Question: for which biaxial strain in the (001) plane is the band gap of Cu3AgO2 (Cmce) equal to 0.641 eV, within 0.006 eV? I settle it with calculations at the r2SCAN level in VASP 6.6.1. Runs are only possible at -2, -1, 0, +1 and +2 %.

Starting at 0 %, I get 0.700 eV. Too high. I need a second run to see which way to move, and at −2 % I obtain 0.644 eV. I am now within the tolerance of the target and stop after two runs.